The search covers 14 crystals that contain molybdenum, with a density of 7.00 g/cm³, within 0.10 g/cm³, as the aim. One candidate at a time is calculated with PET-OMat-S+D3(BJ) in UPET 0.3.1. The mean atomic mass of each candidate is already known and is listed below.

\begin{tabular}{lr}
\hline
candidate & mean atomic mass (u) \\
\hline
WMoTeSe3 (P3m1) & 107.4 \\
WMoSe4 (P-3m1) & 99.3 \\
Mo2SeS3 (Imm2) & 61.2 \\
W3MoSe4S4 (Pm) & 91.0 \\
VReMo2S8 (Imm2) & 57.1 \\
Mo3TeSe4S (Cm) & 84.8 \\
MoSeS (Imm2) & 69.0 \\
WMoTe4 (P-6m2) & 131.7 \\
MoSeS (P6\_3mc) & 69.0 \\
Al6MoO12 (R-3) & 23.7 \\
WMoTeS3 (P3m1) & 83.9 \\
WMoSeS3 (Cm) & 75.8 \\
MoN2 (P6\_3/mmc) & 41.3 \\
Ta2Mo2O11 (R-3m) & 48.7 \\
\hline
\end{tabular}

Earlier results for crystals that contain molybdenum show that those with a higher mean atomic mass mostly have a higher density. The choice of candidate follows this rule.

For WMoTe4, the first candidate, the density comes out as 8.99 g/cm³. Too high. Moving to a lower mean atomic mass, the next candidate is W3MoSe4S4 (91.0 u), which gives 8.05 g/cm³. A linear estimate from the last two results places the target near a mean atomic mass of 45.5 u. The closest remaining candidate is Ta2Mo2O11 (48.7 u), which gives 5.14 g/cm³. A straight line through the two latest results suggests a mean atomic mass near 75.7 u. The remaining crystal closest to it is WMoSeS3 (75.8 u), with a result of 6.93 g/cm³. With this value inside the tolerance, the search is complete after four runs.